This search covers 10 crystals that contain carbon. It looks for a density of 7.193 g/cm³, within 0.400 g/cm³. Each run is a PBEsol calculation in VASP for a single candidate.

The mean atomic mass is available for all candidates. The table shows it.

```
candidate    structure  mean atomic mass (u)
Sn3CO8              C2                    41
Rb4PdPtC4         C2/m                    69
ZrTa6C7           R-3m                    90
Na6TeC           P-6m2                    35
AlCo3C           Pm-3m                    43
Y2Re4GeSnC2       Amm2                   114
Hf3C2N            Immm                    96
Ti6CN5            C2/m                    31
TaAlC2          P6_3mc                    58
Nb2W2CN           P4mm                    97
```

For crystals that contain carbon, earlier results link the mean atomic mass to the density. A higher mean atomic mass mostly means a higher density. Candidates are chosen accordingly. The first calculation is for Ti6CN5. The result is 5.435 g/cm³. The value lies below the target. So the next candidate should have a higher mean atomic mass. AlCo3C is chosen, at 43 u. Its result is 7.193 g/cm³. This crystal matches the target of 7.193 g/cm³. The search is complete after two runs.